This section determines, by PBEsol calculations in GPAW 26.7.0, the pressure that brings the change in volume per atom of Cu2IrReN6 (R-3) to −2.820 % with a tolerance of 0.200 %. The set of permitted settings is limited to 4, 8, 12 and 16 GPa, and any run must use one of these.

A first calculation at 16 GPa returns −5.471 %.

Next is 8 GPa, which gives −2.929 %. It was chosen because the first run, at an extreme of the range, gave a value below the target, so only one side of the range was left to search.

With this the target of −2.820 % is met to within tolerance, and no further runs are needed.